The volume per atom of MgPb2Se2S (Immm) should come to 26.84 Å³, within 0.06 Å³. The biaxial strain in the (010) plane that achieves this is sought with MACE-MPA-0 in MACE. At 0, +1, +2 and +3 % a run is possible, and at no other setting.

Run one: 0 %, giving 26.42 Å³. Current value: too low. It is known that stretching a crystal usually gives it more volume. Accordingly, +2 % comes next and gives 27.27 Å³. The last two results, joined by a straight line, point to about +1.0 %. At +1 %, the closest setting, the value is 26.84 Å³. Here the search ends, since the result is within the tolerance.